The question is which of 11 crystals of two elements has a minimum optical phonon frequency of 48.47 cm⁻¹, to within 4.00 cm⁻¹. Candidates are calculated one after the other with EAM in LAMMPS.

The starting point is the volume per atom of each candidate, taken from earlier calculations. The table lists them.

| candidate | structure | volume per atom (Å³) |
|---|---|---|
| Co3Pd | Cmmm | 12.3 |
| NiCu7 | Fm-3m | 11.8 |
| Fe5W3 | Im-3m | 13.0 |
| TaCu5 | P6_322 | 12.3 |
| FeAg3 | Cu3Au type | 16.0 |
| TaW2 | Fmmm | 16.4 |
| Fe7W | Im-3m | 12.1 |
| Co3Pt | Cu3Au type | 11.9 |
| CoNi8 | I4/mmm | 10.9 |
| Cu3Pt2 | R-3m | 13.1 |
| Au7Pt | Fm-3m | 16.7 |

Among crystals of two elements, a larger volume per atom mostly goes with a smaller value of the minimum optical phonon frequency, according to earlier results. The search uses this relation.

The first candidate is CoNi8. Its minimum optical phonon frequency comes out as 175.97 cm⁻¹. Since the result is too high, a candidate with a larger volume per atom is chosen. Au7Pt has a volume per atom of 16.7 Å³ and gives 46.36 cm⁻¹. This crystal is therefore the one sought, and the search ends.